We have 10 crystals of two elements. We want one with a minimum direct gap of 0.84 eV, give or take 0.20 eV. Each candidate is calculated separately with mBEEF in VASP 6.6.1. Before these calculations, the crystal structures had been relaxed. The method for that was HSE06+D3. Each candidate comes with a known mean atomic mass. The table shows these values.

```
candidate,mean atomic mass (u)
Se2C (Pnma),57
GaS (R-3m),51
HfSe2 (CdI2 type),112
InSe (P6_3/mmc),97
CF4 (C2/c),18
CS2 (Pnma),25
InSe (P-6m2),97
CO2 (Pnma),15
GeCl3 (R-3),45
CS2 (P4_2/mnm),25
```

Here is a rule of thumb for crystals of two elements. When the mean atomic mass is higher, the minimum direct gap is mostly smaller. Earlier results support this, and we use it to choose.

The search begins with CS2 (P4_2/mnm). Its minimum direct gap is 3.51 eV.

The result is too high, so the next mean atomic mass should be higher. Se2C has 57 u. It gives 2.89 eV.

Above target. We go to InSe (P6_3/mmc), with its higher mean atomic mass of 97 u, and get 1.02 eV.

This is close enough to 0.84 eV. So this crystal is the one we wanted.